Given 9 crystals of the CsCl type, we look for one whose volume per atom equals 11.40 Å³ within 0.60 Å³, calculating candidates one by one with r2SCAN+SOC in the unnamed plane-wave code.

Each candidate's mean atomic mass, known in advance, is given below.

| candidate | mean atomic mass (u) |
|---|---|
| LaZn | 102.14 |
| RbBr | 82.69 |
| AlCu | 45.26 |
| TaRu | 141.01 |
| GaCo | 64.33 |
| NbRu | 96.99 |
| AlNi | 42.84 |
| NbMo | 94.43 |
| VRu | 76.01 |

Earlier results for crystals of the CsCl type show that those with a higher mean atomic mass mostly have a larger volume per atom. This guides the choice of the next candidate. The first candidate is AlCu. Its volume per atom comes out as 12.92 Å³. This result is too high. A crystal with a lower mean atomic mass is tried next. That is AlNi, with a mean atomic mass of 42.84 u. It gives 11.74 Å³. This is the required crystal. The search took two runs.